## Which of the crystals of space group P4/mmm that contain oxygen has the wanted minimum direct gap

The task is to find, among 12 crystals of space group P4/mmm that contain oxygen, a crystal with a minimum direct gap of 3.049 eV, within 0.080 eV. We calculate the minimum direct gap for one candidate after another, with LAK in VASP 6.6.1. Before these calculations, the structures were relaxed with a different method, LDA. The following table shows the mean atomic mass for all candidates, taken as known.

| candidate | mean atomic mass (u) |
|---|---|
| SrCaZr2O6 | 40.6 |
| Ba2ZrSnO6 | 58.1 |
| Na2TaNbO6 | 41.6 |
| SrCaTi2O6 | 31.9 |
| Ca2TiSnO6 | 34.3 |
| Sr2TiSnO6 | 43.8 |
| KLaSn2O6 | 51.1 |
| W3MoO12 | 52.5 |
| Sr2HfSnO6 | 56.8 |
| Ba2ZrHfO6 | 64.0 |
| Ba2ZrTiO6 | 51.0 |
| SrCaHf2O6 | 58.1 |

Earlier results for crystals of space group P4/mmm that contain oxygen show that those with a higher mean atomic mass mostly have a larger minimum direct gap. We use this to guide the choice of candidates.

We start the search with KLaSn2O6 and obtain 3.527 eV.

Since the value is too high, the next candidate should have a lower mean atomic mass. We take Sr2TiSnO6, with 43.8 u, which gives 3.090 eV.

This is close enough to the target, so we have found the crystal in question.